## Finding the biaxial strain in the (100) plane that gives Ta4Co7Cu (C2/m) the wanted strain normal to the plane

Our question is this: which biaxial strain in the (100) plane brings the strain normal to the plane of Ta4Co7Cu (C2/m) to -0.724 %, to within 0.070 %? To find out, we run calculations with PBEsol in VASP. For this question, the runs are limited to -1, -0.5, +0.5 and +1 %. Other settings cannot be computed here.

The calculation at -0.5 % comes first and gives 0.368 %. The current result is too high. We can use what we know, namely that a crystal that is stretched in a plane usually gets thinner across it, to pick +0.5 % as the next setting. It gives -0.358 %. If we draw a straight line through the last two results, it hits the target at about +1.00 %. We run the nearest available setting, +1 %, and get -0.704 %. Good, that lies within the tolerance of the target value. The search ends here.